## Tuning the volume per atom of YTaCl8 (P2) through the share of Cl replaced by Br

Using PBE+D3(BJ) in VASP 6.6.1, we search for the share of Cl replaced by Br at which the volume per atom of YTaCl8 (P2) equals 29.37 Å³ to within 0.20 Å³. In answering this, we are restricted to the settings at which a run can be made, namely 0, 25, 62.5, 87.5 and 100 %.

The search opens with a run at 87.5 %, which gives 32.09 Å³. The value is above the target, but from one run alone we cannot tell in which direction to go. A second run at 25 % gives 29.32 Å³. The result therefore lies close enough to the target of 29.37 Å³, and we stop after two runs.